We want to find the pressure at which LuTaO4 (P-4m2) has a lattice parameter c of 5.2333 Å, give or take 0.0080 Å. The runs use PBEsol in VASP 6.6.1. Keep in mind that calculations can be run only at 0, 5, 10 and 15 GPa, so the answer has to be one of these settings.

The search begins at 0 GPa, with a result of 5.2967 Å. The result so far is too high, and pressure usually shortens the lattice parameters. On that basis the search continues with 5 GPa, which returns 5.2322 Å. With this result inside the tolerance, the search is complete. It took two runs in total.